**Which of the aluminium-doped crystals reaches a target substitution energy**

This brief searches 13 aluminium-doped crystals for one whose substitution energy is -1.10 eV, to within 0.07 eV. Each candidate is calculated in turn with r2SCAN, using the unnamed code.

The change in volume per atom of each candidate is known from earlier calculations and is listed below.

```
candidate	crystal structure	defect	change in volume (%)
Si11Pb	P3m1	Al-doped, cell of 48 atoms	0.65
GaAgSe2	I-42d	Al-doped, cell of 40 atoms	-0.11
CuGe2As3	Cc	Al-doped, cell of 36 atoms	-0.36
BeSnAsP	Cc	Al-doped, cell of 32 atoms	1.86
Cd3Hg3Te4Se2	Cm	Al-doped, cell of 24 atoms	-0.19
YGaO3	Pnma	Al-doped, cell of 40 atoms	-0.86
Mo5Si3	I4/mcm	Al-doped, cell of 48 atoms	0.38
NbReSi	P-62m	Al-doped, cell of 27 atoms	0.60
CaPd5Se	P4/mmm	Al-doped, cell of 28 atoms	-2.18
CoNiPt2Si4	Pm	Al-doped, cell of 32 atoms	1.84
Th2SiGeO8	I-4m2	Al-doped, cell of 48 atoms	-0.24
FeCo2Ge	Heusler	Al-doped, cell of 32 atoms	-0.36
Ga2Mo2C	P6_3/mmc	Al-doped, cell of 40 atoms	-0.06
```

Among aluminium-doped crystals, a larger change in volume per atom mostly goes with a higher substitution energy, according to earlier results. The search uses this to choose the next candidate. Calculating Al-doped Cd3Hg3Te4Se2 first gives a substitution energy of -0.21 eV. Too high. A smaller change in volume per atom should help, so Al-doped YGaO3 (-0.86 %) comes next and yields -3.10 eV. Too low. A larger change in volume per atom should help, so Al-doped Th2SiGeO8 (-0.24 %) comes next and yields -1.06 eV. This crystal meets the target within the tolerance, which ends the search after three runs.